Tuning the share of As replaced by P to reach a chosen band gap in Ga4InAs5 (I-4)

The goal is a band gap of 1.59 eV for Ga4InAs5 (I-4), within 0.07 eV. We look for the share of As replaced by P that gives it. The runs use PBEsol in GPAW 26.7.0. Nothing between the listed points is computed. The available settings are 0, 20, 60, 80 and 100 %.

We start at 20 %. The result is 0.53 eV. The result is too low. We need a second point to see the trend. At 0 % we get 0.27 eV. That step went the wrong way. So we go to the other side, to 80 %. It gives 1.30 eV. That step went the right way, but not far enough. So we go further, to 100 %. It gives 1.58 eV. This is close enough to 1.59 eV. We are done, after four runs.